Calculations with PBE+D3(BJ) in VASP were run for AlB3N4 (Pmm2) to find the pressure giving a minimum direct gap of 2.64 eV, within 0.01 eV. Runs could be carried out only at 0, 2, 4 and 8 GPa.

We started at 0 GPa, which gave 2.74 eV.

The opening run sat at one end of the range of settings, and its result was too high. That left settings on one side only, and the run at 2 GPa that followed gave 2.64 eV.

The value fell within the tolerance around the target of 2.64 eV, which ended the search.